The effective electron mass of crystals of four elements and a search for a chosen value

In this part I wanted to find out which of 9 crystals of four elements has an effective electron mass of 0.17 mₑ, within 0.02 mₑ. I calculated the effective electron mass for one candidate at a time with PBE+D3 in VASP. The atomic positions and cell shapes come from a relaxation that I had done before with PBE. From earlier calculations, I already knew the minimum direct gap of each candidate. These values are listed here:

```
candidate,structure,minimum direct gap (eV)
AlGaCu2S4,I-4,1.12
Cd2GeSnO6,R3,0.66
AgHgAsS3,Cc,1.26
Mg2GeSnO6,R3,2.51
AlGa2In2P5,R3m,0.75
Mg2ZnCdO4,Amm2,1.54
SrCaNCl,R3m,2.14
AlGa3In2N6,Pm,0.55
Zn2GeSnO6,R3,1.20
```

Among crystals of four elements, a larger minimum direct gap mostly goes with a larger effective electron mass, according to earlier results. This helped me decide which candidate to try.

The search started with SrCaNCl, whose effective electron mass turned out to be 0.60 mₑ. Because the result was too high, I looked for a smaller minimum direct gap and chose AlGa3In2N6 at 0.55 eV. I got 0.10 mₑ. From a linear estimate based on the last two results, the target should lie near a minimum direct gap of 0.77 eV. The closest remaining candidate was AlGa2In2P5, at 0.75 eV, which gave 0.09 mₑ. With AlGa2In2P5, the search moved away from the target instead of closer, so the minimum direct gap is not all that counts. I still went on with the search. To bring the result up, I went to AlGaCu2S4, which has a larger minimum direct gap (1.12 eV). Its result was 0.18 mₑ. I took this crystal as the answer, having made four runs.